Target transverse speed of sound within crystals of three elements

Task: among 13 crystals of three elements, find one with a transverse speed of sound of 6.079 km/s to within 0.200 km/s. Candidates are calculated one after another with PET-MAD-S 1.6 in UPET 0.3.1.

The mean atomic mass of each candidate is already known:

| candidate | structure | mean atomic mass (u) |
|---|---|---|
| LiAlSn | half-Heusler | 51 |
| Sc2AlN3 | Immm | 26 |
| Al4Sb3As | Amm2 | 69 |
| Hf3Si3N8 | R3 | 52 |
| Hg5TeSe4 | I-4m2 | 145 |
| V2In4O7 | P-3m1 | 52 |
| TiNbN2 | P-3m1 | 42 |
| Al2SbAs | P-4m2 | 63 |
| ZrHf4N5 | I4/mmm | 88 |
| In2AsP | I-42d | 84 |
| Hf4C3N | Pm-3m | 96 |
| B5SbP4 | Imm2 | 30 |
| HfMoC2 | P4/mmm | 75 |

The choice is guided by earlier results for crystals of three elements, where a higher mean atomic mass mostly came with a lower transverse speed of sound.

First candidate: Al4Sb3As, with a transverse speed of sound of 2.665 km/s.

Below target. Next is Sc2AlN3, with a lower mean atomic mass (26 u). Result: 6.299 km/s.

The linear estimate points to a mean atomic mass of about 29 u. Closest among the rest is B5SbP4, with 30 u. Result: 5.970 km/s.

That settles it: this is the crystal we were looking for.